The aim of this search is a mean nearest-neighbour distance of 1.62 Å within 0.04 Å among 10 crystals of space group P6/mmm. The mean nearest-neighbour distance of each candidate was calculated individually with GFN1-xTB in tblite. The table below gives the known mean atomic mass for every candidate.

| candidate | mean atomic mass (u) |
|---|---|
| LiCdC12 | 18.82 |
| LiHgC12 | 25.12 |
| Ti | 47.87 |
| LiInC12 | 18.99 |
| NaCdC12 | 19.97 |
| LiHgSi12 | 38.90 |
| LiC12 | 11.62 |
| LiC6 | 11.29 |
| AgC12 | 19.38 |
| NaC12 | 12.86 |

Among crystals of space group P6/mmm, a higher mean atomic mass has mostly gone with a larger mean nearest-neighbour distance in earlier results, and I chose candidates accordingly.

1. For the first candidate, NaC12, the calculation gives 1.52 Å.
2. To raise the result, I turned to LiCdC12, which has a higher mean atomic mass of 18.82 u. Its result is 1.65 Å.

That is within the tolerance of the target, and I stopped the search at this crystal.